**Search for the biaxial strain in the (010) plane at which BaMgMnO3 (Imm2) reaches a target maximum atomic spin moment**

This section describes a search for the biaxial strain in the (010) plane that brings the maximum atomic spin moment of BaMgMnO3 (Imm2) to 3.73 μB, with a tolerance of 0.01 μB. All runs use PBE in Quantum ESPRESSO. Runs are possible at the following settings only: -3, -2, -1 and 0 %.

A first calculation at 0 % yields 3.80 μB. The first run was made at the extreme setting of the range, and the value obtained there was too high. Only settings on one side remain, so -1 % is run next. It gives 3.77 μB.

From a linear estimate based on the last two results, the target is expected near -2.3 %. The closest setting that can be used is -2 %, where 3.74 μB is obtained. This is within the tolerance around the target of 3.73 μB, and the search is ended after three runs.